Which crystal, of 9 crystals that contain mercury, reaches a longitudinal speed of sound of 3.070 km/s, within 0.070 km/s? Candidates are calculated singly with Stillinger-Weber in LAMMPS 22 Jul 2025.

Candidates with their known mean atomic mass:

```
candidate,structure,mean atomic mass (u)
Cd4HgTe4Se,R3m,124.0
Zn3CdHgTe5,Cm,114.7
Zn4CdHgS6,Pm,63.9
Zn2CdHg3Te6,P3m1,134.2
Hg4Te2SeS,Pm,146.1
Hg2SeS,Cm,128.1
Hg5Te3Se2,I-4m2,154.4
Zn2HgS3,P3m1,71.3
HgCdTe2,P-4m2,142.1
```

The choice is guided by earlier results for crystals that contain mercury: where the mean atomic mass is higher, the longitudinal speed of sound is mostly lower.

1. The first candidate is Zn2CdHg3Te6, with a longitudinal speed of sound of 3.141 km/s.
2. The last result is too high. A higher mean atomic mass points to Hg4Te2SeS (146.1 u), which gives 2.982 km/s.
3. A straight line through the last two results puts the target at a mean atomic mass of about 139.5 u. HgCdTe2 comes nearest among those left, at 142.1 u, and gives 3.059 km/s.

The result lies within the tolerance, so this is the crystal being sought.